# Na2Se (antifluorite): biaxial strain in the (001) plane required for a target minimum direct gap

At which biaxial strain in the (001) plane does the minimum direct gap of Na2Se (antifluorite) come to 1.880 eV, within 0.008 eV? This is determined with PBEsol in FLEUR. Runs exist for 0, +1, +2 and +3 % and for no other setting.

Starting at +1 %, the result is 1.933 eV. The value is too high. Since a single run gives no direction, a second run follows at +3 %, giving 1.821 eV. A linear estimate from the last two runs puts the target at about +1.9 %. The nearest setting available is +2 %, which gives 1.877 eV. The result matches the target of 1.880 eV within tolerance, and no further runs are needed.